Locating a target longitudinal speed of sound among crystals of space group Fm-3m that contain chlorine

Calculations with SevenNet-l3i5 in SevenNet are made for one candidate at a time, to find which of 9 crystals of space group Fm-3m that contain chlorine has a longitudinal speed of sound of 2.15 km/s within 0.10 km/s. The table below lists the mean nearest-neighbour distance of the candidates as known from earlier calculations.

```json
[
  {"candidate": "HfTiCl6", "mean nearest-neighbour distance (Å)": 2.46},
  {"candidate": "Cs2TaCl6", "mean nearest-neighbour distance (Å)": 2.73},
  {"candidate": "Cs2ReCl6", "mean nearest-neighbour distance (Å)": 2.69},
  {"candidate": "Na6Se2ClO8F", "mean nearest-neighbour distance (Å)": 1.99},
  {"candidate": "Rb2WCl6", "mean nearest-neighbour distance (Å)": 2.67},
  {"candidate": "Na6Te2ClO8F", "mean nearest-neighbour distance (Å)": 2.09},
  {"candidate": "Cs2MoCl6", "mean nearest-neighbour distance (Å)": 2.70},
  {"candidate": "K2WCl6", "mean nearest-neighbour distance (Å)": 2.65},
  {"candidate": "Cs2WCl6", "mean nearest-neighbour distance (Å)": 2.70}
]
```

It is known from earlier results for crystals of space group Fm-3m that contain chlorine that the longitudinal speed of sound is mostly lower when the mean nearest-neighbour distance is larger. The search is directed accordingly.

A longitudinal speed of sound of 4.04 km/s is obtained for the first candidate, Na6Te2ClO8F.

As the value is too high, HfTiCl6 is calculated next, its mean nearest-neighbour distance being larger at 2.46 Å. The result is 4.83 km/s.

Against the rule of thumb, the result for HfTiCl6 lies further from the target, so other factors besides the mean nearest-neighbour distance must play a role. The search continues. Since the target has been exceeded, Cs2MoCl6 is chosen for its larger mean nearest-neighbour distance of 2.70 Å, and it gives 2.22 km/s.

This crystal is therefore the one sought, and the search is ended.